### The Drude plasma energy of In2Au (antifluorite) as a function of biaxial strain in the (111) plane

The question for In2Au (antifluorite) is which biaxial strain in the (111) plane puts its Drude plasma energy at 7.15 eV, allowing 0.01 eV either way. We find out with PBEsol calculations in the unnamed code. The settings available for the runs were 0, +1, +2 and +3 %, and no others.

The search begins at 0 %, with a result of 7.34 eV. Our first run used the outermost setting there is, and the value it gave is too high. That leaves just one side to explore, so we move on to +1 %, which yields 7.29 eV. A linear estimate from the last two runs puts the target near +3.8 %, so we run at +3 %, the closest setting available, and get 7.16 eV. Since the result now agrees with the target within the tolerance, no further runs are needed.